The aim is to determine the biaxial strain in the (010) plane at which the mean nearest-neighbour distance of Al3GaO6 (Cm) reaches 1.7635 Å to within 0.0020 Å. The question is addressed through calculations with PBEsol in the unnamed code. Runs were possible at -4.5, -3, -1.5 and 0 % only, and the discussion below is confined to these settings.

At 0 %, the initial calculation yields a value of 1.8005 Å. At −1.5 %, the calculation gives 1.7875 Å. This setting was selected because the preceding value was too high and because stretching a crystal usually moves its atoms apart. A straight line through the last two results reaches the target at about −4.3 %. The nearest available setting is −4.5 %, which gives 1.7626 Å. This is sufficiently close to the target value of 1.7635 Å, and the search ends here.